The question is which of 14 crystals that contain aluminium has a Young's modulus of 98.75 GPa, to within 10.00 GPa. The Young's modulus is calculated for one candidate at a time with PET-OMAD-S in UPET. From earlier work, the volume per atom of each candidate is as follows.

```
candidate       structure  volume per atom (Å³)
AlGa2InSb2As2          Cm                  27.0
GaAlAs2            P4/mmm                  18.3
AlGa2InSb3As           Cm                  28.6
AlIn2SbAs2             Cm                  28.2
YSc2AlN4           I4/mmm                  11.4
TaAl6W               C2/m                  15.2
Al4SbAs3            P-43m                  24.4
Sc3AlGaN5            Cmcm                  10.4
NbAl3              I4/mmm                  15.7
VAlFe2            Heusler                  11.2
LuAl3          Cu3Au type                  17.9
InAlSb2             P-4m2                  31.7
TiTaNb2Al8             Cm                  15.8
Al7GaAs6P2           Imm2                  22.2
```

Earlier results for crystals that contain aluminium show that those with a larger volume per atom mostly have a lower Young's modulus, which guides the choice here.

A first run on AlIn2SbAs2 returns a Young's modulus of 64.83 GPa.

As the result is below the target, the next candidate should have a smaller volume per atom. Al4SbAs3, at 24.4 Å³, comes out at 86.52 GPa.

Linear estimate from the last two results: a volume per atom of about 22.3 Å³. The closest remaining candidate is Al7GaAs6P2, at 22.2 Å³, which gives 94.90 GPa.

That matches the target of 98.75 GPa. Search closed after three runs.